The strain along [010] under uniaxial stress at which PtRhO4 (Cmmm) reaches a target mean nearest-neighbour distance

We ask at which strain along [010] under uniaxial stress the mean nearest-neighbour distance of PtRhO4 (Cmmm) reaches 2.008 Å within 0.001 Å, and answer this with MACE-MPA-0 calculations in MACE 0.3.16. We compute this quantity only at -1.5, -0.75, 0, +0.75 and +1.5 %.

The first run, at 0 %, gives 2.001 Å. The value so far is too low. Since stretching a crystal usually moves its atoms apart, the next run uses +0.75 %, which gives 2.008 Å. This result lies within the tolerance, and the search ends.